## A wanted minimum direct gap among crystals that contain phosphorus

Which of these 11 crystals that contain phosphorus has a minimum direct gap of 1.778 eV, within 0.060 eV? I calculate the minimum direct gap one candidate at a time, with LDA in GPAW 26.7.0. All structures had been relaxed with r2SCAN first. The mean atomic mass is known in advance for all candidates:

| candidate | structure | mean atomic mass (u) |
|---|---|---|
| InCdPS | R3m | 72.6 |
| AlGa2AsP2 | C222_1 | 50.5 |
| Al5GaP6 | Cm | 32.5 |
| AlP | zinc blende | 29.0 |
| AlGaSbP | P3m1 | 62.4 |
| GaIn2AsP2 | Cc | 72.7 |
| AlGaInP3 | Cm | 50.7 |
| AlGa2PN2 | I-4m2 | 37.6 |
| ZnP2 | Pna2_1 | 42.4 |
| K4CdP2 | R-3m | 47.2 |
| In2BP3 | I-4m2 | 55.6 |

For crystals that contain phosphorus, I know from earlier results that the minimum direct gap is mostly smaller when the mean atomic mass is higher. I pick candidates accordingly.

AlGaInP3 comes first. It gives 1.456 eV. That is below the target. Next is K4CdP2, with a lower mean atomic mass of 47.2 u. Result: 0.800 eV. K4CdP2 went the wrong way, contrary to the rule of thumb. The mean atomic mass does not decide everything. The search goes on. Being below the target, the result points to a lower mean atomic mass. For Al5GaP6 (mean atomic mass 32.5 u), the calculation gave 1.826 eV. That matches 1.778 eV, so the search ends here.